Calculations with rev-vdW-DF2 in VASP 6.6.1 were used to find the strain along [0001] under uniaxial stress at which BN (P6_3/mmc) has a band gap of 3.527 eV, within 0.008 eV. The accessible settings are restricted to -1.5, -0.75, 0, +0.75 and +1.5 %.

The starting point was 0 %, which gave 3.484 eV. Since one run alone gives no direction and the value was too low, a second run followed at +1.5 %. It yielded 3.564 eV. Drawing a straight line through the last two results gives about +0.81 % for the target. The closest setting available, +0.75 %, gave 3.526 eV. This meets the tolerance. In total, the search required three runs.